The share of Cl replaced by I is sought at which the density of LiCl (rock salt) comes to 3.34 g/cm³, within 0.10 g/cm³. The density is calculated with PET-OMAD-S in UPET. Restriction: the setting is limited to 0, 25, 50, 75 and 100 %.

Run 1 (25 %): 2.84 g/cm³. The result falls short of the target. To find the direction, a second run is made at 0 %, giving 2.17 g/cm³. Estimate (straight line, last two runs): 44 %. Available setting closest to it: 50 %, with 3.40 g/cm³. The target is 3.34 g/cm³, and this result is within the tolerance. Total: three runs.